Which of 12 crystals that contain silicon has a minimum direct gap of 1.4 eV, within 0.2 eV? The minimum direct gap was calculated for one candidate at a time with LDA in GPAW 26.7.0. The crystal structures used here had previously been relaxed with r2SCAN.

Each candidate is listed below together with its known mean atomic mass.

| candidate | structure | mean atomic mass (u) |
|---|---|---|
| ZrSi3GeSnN8 | R3m | 34 |
| SiGe2 | C2/m | 58 |
| Si3Ge3N8 | Cc | 30 |
| Si2GeSn3N8 | Pm | 43 |
| Si5Ge3 | Cmm2 | 45 |
| Si3Sn2 | C2/m | 64 |
| SiGeO4 | P6_3mc | 27 |
| Si5SnC6 | C2 | 28 |
| SiGe3O8 | C2/m | 31 |
| Si2GeSnO8 | P3 | 31 |
| KAlSiO4 | P6_3 | 23 |
| Si4Ge5Sn | I-4 | 59 |

Within crystals that contain silicon, the mean atomic mass and the minimum direct gap have mostly moved in opposite directions in earlier results, those with a higher mean atomic mass having a smaller minimum direct gap. The next candidate is chosen accordingly.

The search begins with Si3Ge3N8, which gives 3.6 eV. To lower the result, a candidate with a higher mean atomic mass is needed. Si5Ge3, at 45 u, gives 0.4 eV. Linear estimate from the last two results: a mean atomic mass of about 40 u. The closest remaining candidate is Si2GeSn3N8, at 43 u. It gives 1.3 eV. Since the value is within the tolerance, this crystal is identified as the one sought, and no further candidates need to be examined.